At what thickness of a film with (010) faces does ZnGaAgSe3 (Cm) reach an electron affinity of 3.480 eV, to within 0.040 eV? Calculations with PBEsol+D3(BJ) in GPAW can settle this. The crystal structures were relaxed beforehand with HSE06, not with the method used for these values. You can't pick an arbitrary value here. Runs are possible only at 4, 6, 8 and 10 Å.

A first calculation at 8 Å comes out at 4.146 eV. Too high, but a single run doesn't show the trend. A second run at 10 Å gives 4.284 eV. That step went the wrong way, so the next run is on the other side, at 6 Å. It gives 4.036 eV. Right direction, not far enough yet. The run at 4 Å gives 3.486 eV. The result is within the tolerance around the target, which ends the search after four runs.